**Search over pressure for a target lattice parameter c of PbTiO3 (P4mm)**

At which pressure does the lattice parameter c of PbTiO3 (P4mm) reach 4.054 Å, within 0.020 Å? Calculations with r2SCAN in VASP 6.6.1 are used to find it. The choice of setting is restricted to 0, 4, 8 and 16 GPa.

At 0 GPa, the result is 4.363 Å. The result so far is too high, and pressure usually shortens the lattice parameters. This points to 8 GPa. Result: 3.962 Å. Next is 4 GPa, between 0 GPa and 8 GPa, whose results enclose the target. It gives 4.047 Å. That meets the target of 4.054 Å. Search complete. An interpolation between the runs gives about 3.91 GPa for exactly 4.054 Å.